Which of 9 crystals that contain tellurium has a density of 7.81 g/cm³, within 0.08 g/cm³? The density is calculated with LDA in CP2K, one candidate at a time.

Already available for all candidates is the mean atomic mass:

```
candidate,mean atomic mass (u)
ScGeSbTe4 (R3m),107.11
YAsTeSe (R3m),92.60
HgCdTe2 (P4/mmm),142.05
Zn5TeSe2S2 (I-4m2),67.66
GeSnSb4Te8 (Cm),121.37
ZrTe (WC type),109.41
GaSbTe2S (R3m),95.75
Bi2TeSe2 (Cm),140.70
HgCdTe2 (P-4m2),142.05
```

For crystals that contain tellurium, earlier results link a higher mean atomic mass mostly to a higher density. The next candidate is picked accordingly. Start with YAsTeSe: 5.95 g/cm³. Too low. Next is HgCdTe2 (P4/mmm), whose mean atomic mass is higher (142.05 u). Result: 8.85 g/cm³. A straight line through the last two results puts the target at a mean atomic mass of about 124.32 u. Nearest among those left is GeSnSb4Te8 (121.37 u), which gives 6.59 g/cm³. The last two results, joined by a straight line, point to a mean atomic mass near 132.53 u. Bi2TeSe2, at 140.70 u, comes nearest and gives 7.84 g/cm³. This crystal is therefore the answer, found after four runs.